Runs with PET-OMat-S in UPET are used to find the share of As replaced by Sb that brings the lattice parameter b of Ga2In2As3P (Pmm2) to 4.4290 Å, within 0.0100 Å. The choice is limited to 0, 16.7, 50, 83.3 and 100 %, since runs are possible only there.

A first run at 16.7 % yields 4.2129 Å. The result lies below the target, and one run cannot tell which way to move. Trying 83.3 % gives 4.3908 Å. Through the last two results, a straight line meets the target at about 98 %, so the next run is at 100 %. It gives 4.4229 Å. The result is within the tolerance, and no further run is needed.